The goal is a crystal with an electron affinity of 4.44 eV, within 0.07 eV. The candidates are 9 single layers that contain sulfur. We compute them one after another with r2SCAN in the unnamed plane-wave code. Structural relaxation preceded these calculations and used PBE.

For each candidate, the band gap is known from previous calculations. These values are shown below.

```
candidate    band gap (eV)
Zr4Se7S                0.8
Au2HgSiS4              1.2
Hf4PtTeSeS8            0.5
HfSn2SeS5              0.9
ZnAu2SiS4              2.1
FeAu2SiS4              0.8
Hf4Se7S                1.0
Sc4Te4SeS              0.6
MgAu2SiS4              2.3
```

Previous results on single layers that contain sulfur indicate that the electron affinity is mostly smaller where the band gap is larger. The search relies on this trend. We compute Zr4Se7S first and obtain 5.18 eV. The value lies above the target, so we move to a larger band gap. Au2HgSiS4 has 1.2 eV and gives 4.50 eV. With this result inside the tolerance, the search identifies this crystal and stops.